# Finding a crystal with a given density among crystals of two elements

Goal: one of 10 crystals of two elements with a density of 8.2 g/cm³, within 0.3 g/cm³. Candidates are calculated singly with RPBE+D3(BJ) in the unnamed plane-wave code.

The mean atomic mass of all candidates is known beforehand. It is given in the following table.

| candidate | structure | mean atomic mass (u) |
|---|---|---|
| HgS | zinc blende | 116 |
| FeO | rock salt | 36 |
| MnO2 | P-3m1 | 29 |
| BAs | zinc blende | 43 |
| TaC | rock salt | 96 |
| ZrC | rock salt | 52 |
| ZrN | rock salt | 53 |
| HfC | rock salt | 95 |
| HgTe | zinc blende | 164 |
| TiC | rock salt | 30 |

The choice follows what earlier results show for crystals of two elements, namely that the density tends to rise with the mean atomic mass.

For HfC, the first candidate, the density comes out as 14.1 g/cm³. That is too high, so I take a crystal with a lower mean atomic mass next: MnO2, whose mean atomic mass is 29 u. It gives 4.4 g/cm³. From the last two results, a linear estimate puts the target at a mean atomic mass of about 55 u. Among the remaining crystals, ZrN is closest with 53 u. It gives 8.2 g/cm³. The result lies within the tolerance, so this crystal is the one sought.